Selecting among crystals of space group P3m1 by maximum zone-centre phonon frequency without LO shift

The question is which of 9 crystals of space group P3m1 has a maximum zone-centre phonon frequency without LO shift of 265.01 cm⁻¹, within 7.00 cm⁻¹. The maximum zone-centre phonon frequency without LO shift is calculated for one candidate at a time, with LDA in SIESTA 5.4.2. We know the mean atomic mass of each candidate in advance. The table shows these values.

| candidate | mean atomic mass (u) |
|---|---|
| ReMoSe2S2 | 84 |
| Cd2SeS | 84 |
| Zn3SeS2 | 57 |
| Ga2In2TeSe3 | 92 |
| Hg2SeS | 128 |
| InAgAu3 | 163 |
| Zn2SeS | 60 |
| GaGe2SbTe5 | 108 |
| AlGaSbAs | 73 |

Earlier results for crystals of space group P3m1 show a pattern. Those with a higher mean atomic mass mostly have a lower maximum zone-centre phonon frequency without LO shift. This guides our choice among them.

Zn2SeS is the first candidate. It gives a maximum zone-centre phonon frequency without LO shift of 321.67 cm⁻¹. This is above the target. A higher mean atomic mass should help. ReMoSe2S2 has a mean atomic mass of 84 u, and its result is 442.33 cm⁻¹. The value for ReMoSe2S2 went away from the target. This contradicts the rule of thumb. The mean atomic mass is only part of the picture. The search goes on from here. Since the result is too high, the next candidate has a higher mean atomic mass. It is Hg2SeS, whose mean atomic mass is 128 u. The calculation gives 267.85 cm⁻¹. This crystal meets the target within the tolerance. No further candidates are needed.